For ZnSiSe3 (Cm), we search for the pressure that gives a lattice parameter c of 8.991 Å, with a tolerance of 0.010 Å. The calculations use rVV10 in the unnamed code. The settings we are able to run are 0, 0.5, 1, 1.5 and 2 GPa, and no others.

Our starting point is 0 GPa, with a result of 9.214 Å. A value that is too high has to be corrected, and because pressure usually shortens the lattice parameters, the correction means going to 0.5 GPa. That run gives 9.146 Å. Fitting a straight line to the last two points gives about 1.64 GPa. The closest setting we can use is 1.5 GPa, with a result of 9.037 Å. The linear estimate from the last two runs is about 1.92 GPa. At 2 GPa, the nearest available setting, we get 8.991 Å. That is close enough to 8.991 Å, and the search ends after four runs.